Among 14 crystals of space group P4/mmm, a crystal with a volume per atom of 10.5 Å³, within 0.6 Å³, is sought. Candidates are calculated one after the other with MACE-MPA-0 in MACE 0.3.16.

The table below lists the known mean atomic mass of each candidate.

<table>
<tr><th>candidate</th><th>mean atomic mass (u)</th></tr>
<tr><td>Sr2NbFeO6</td><td>42</td></tr>
<tr><td>La2YAl3O9</td><td>39</td></tr>
<tr><td>Cd2TeSe</td><td>108</td></tr>
<tr><td>Mg5CdO6</td><td>27</td></tr>
<tr><td>CsNaNb2O6</td><td>44</td></tr>
<tr><td>LaPbBi2</td><td>191</td></tr>
<tr><td>ZnIn2GeO6</td><td>46</td></tr>
<tr><td>Cd7Pb</td><td>124</td></tr>
<tr><td>Ba4HfNb2SnO12</td><td>61</td></tr>
<tr><td>CaTa3Pb2O9</td><td>76</td></tr>
<tr><td>LiBi</td><td>108</td></tr>
<tr><td>SrZnO2</td><td>46</td></tr>
<tr><td>NbAg</td><td>100</td></tr>
<tr><td>Al3Ag</td><td>47</td></tr>
</table>

The selection is guided by a trend seen in earlier results for crystals of space group P4/mmm: where the mean atomic mass is higher, the volume per atom is mostly larger as well.

1. A first calculation was made for LiBi, giving 24.1 Å³.
2. The last result lies above the target, which points to a crystal with a lower mean atomic mass. Mg5CdO6, at 27 u, produces 10.5 Å³.

With this result, the crystal sought is identified, and the search is stopped.